At which pressure does KTaO3 (cubic perovskite) have a density of 7.22 g/cm³, within 0.01 g/cm³? To be answered by PBEsol calculations in Quantum ESPRESSO. Runs are available only at 0, 2, 4 and 6 GPa.

First run at 0 GPa gives 7.02 g/cm³. 2 GPa was chosen next because pressure raises the density and the value so far is too low. It gives 7.09 g/cm³. Estimate by straight line: 5.7 GPa. Next run at 6 GPa: 7.22 g/cm³. The result is close enough to 7.22 g/cm³. Search ends.